Among 16 crystals of space group Pmn2_1 that contain silicon, a crystal with a mean nearest-neighbour distance of 2.5685 Å, to within 0.0100 Å, was sought. Candidates were calculated one after another with PET-OMat-S, using UPET.

Values of the mean atomic mass, already known for every candidate, are given in the table below.

<table>
<tr><th>candidate</th><th>mean atomic mass (u)</th></tr>
<tr><td>NbMnSi2</td><td>51.0</td></tr>
<tr><td>NiAuSi2</td><td>78.0</td></tr>
<tr><td>TiNiSiGe</td><td>51.8</td></tr>
<tr><td>ZrNiSi2</td><td>51.5</td></tr>
<tr><td>HfNiSi2</td><td>73.3</td></tr>
<tr><td>ScNbRu2Si2</td><td>66.0</td></tr>
<tr><td>HfTiSi2</td><td>70.6</td></tr>
<tr><td>Hf2GaSi</td><td>113.7</td></tr>
<tr><td>ZrIrSi2</td><td>84.9</td></tr>
<tr><td>NbPd2MoSi2</td><td>76.3</td></tr>
<tr><td>Ti2PdPtSi2</td><td>75.6</td></tr>
<tr><td>TiPtSi2</td><td>74.8</td></tr>
<tr><td>TiPdSi2</td><td>52.6</td></tr>
<tr><td>SiGe2C</td><td>46.3</td></tr>
<tr><td>CoNiSi</td><td>48.6</td></tr>
<tr><td>NiMoSi2</td><td>52.7</td></tr>
</table>

Among crystals of space group Pmn2_1 that contain silicon, a higher mean atomic mass had been found mostly to go with a larger mean nearest-neighbour distance in earlier results. The search made use of this trend.

The first candidate was ZrNiSi2, whose mean nearest-neighbour distance came out as 2.4633 Å.

Being too low, the result led to the choice of HfTiSi2, a crystal with a higher mean atomic mass of 70.6 u, which yielded 2.5336 Å.

A straight line through the last two results put the target at a mean atomic mass of about 80.1 u. Of the candidates left, NiAuSi2 came nearest, at 78.0 u, and it gave 2.3417 Å.

Against the expected tendency, NiAuSi2 gave a value further from the target, so the mean atomic mass could not account for everything. To raise the result, a candidate with a higher mean atomic mass was selected, namely Hf2GaSi (113.7 u). It gave 2.6174 Å.

The value lay above the target, so the search moved to a lower mean atomic mass. For ZrIrSi2, with 84.9 u, the calculation gave 2.5658 Å.

This result identified the crystal that had been sought, after five runs.